Finding the biaxial strain in the (001) plane that gives LiH (rock salt) a chosen volume per atom

Which biaxial strain in the (001) plane gives LiH (rock salt) a volume per atom of 8.25 Å³, within 0.03 Å³? Calculations with MACE-MPA-0, carried out in MACE 0.3.16, settle this. The accessible settings are limited to -2, -1, 0, +1 and +2 %.

Starting at 0 %, the calculation returns 7.98 Å³.

Because stretching a crystal usually gives it more volume, the search can respond to a value that is too low in a definite way. It continues with +2 %. That run gives 8.24 Å³.

This result is within the tolerance. No further run is needed.